# Transverse speed of sound among crystals that contain silicon

The search looked for a transverse speed of sound of 3.954 km/s, within 0.200 km/s, among 15 crystals that contain silicon. Each candidate was calculated in turn in MACE at the MACE-MPA-0 level.

Below, each candidate is listed with its volume per atom, taken from earlier calculations.

| candidate | structure | volume per atom (Å³) |
|---|---|---|
| Sc2AlSi2 | Immm | 17.536 |
| SiGe7Sn2 | R3m | 25.269 |
| Ni2PdPt3Si3 | Amm2 | 13.810 |
| TiSi2GeO8 | Immm | 9.063 |
| Ta3MoSi2 | Fmm2 | 15.512 |
| TiNiSiGe | Pmn2_1 | 13.701 |
| ZrHfMoSi6 | P2 | 15.322 |
| Al4SiSnO10 | Amm2 | 10.387 |
| VSi3C4 | P3m1 | 10.771 |
| NiPdSiGe | Pmc2_1 | 14.175 |
| Pd4Si3Ge | Pm | 15.101 |
| PtSi5SnC5 | P3m1 | 12.555 |
| Ni2Pt4Si3 | Amm2 | 13.950 |
| Mg4Si3SnN8 | P3m1 | 11.959 |
| Hf2SiN4 | Imma | 11.646 |

In earlier results for crystals that contain silicon, those with a larger volume per atom tended to have a lower transverse speed of sound. Candidates were chosen with this in mind.

The first candidate was Al4SiSnO10, whose transverse speed of sound came out as 4.703 km/s. Too high. The search moved to a larger volume per atom and chose PtSi5SnC5, at 12.555 Å³, which gave 4.018 km/s. This crystal matched the target of 3.954 km/s, and the search was ended after two runs.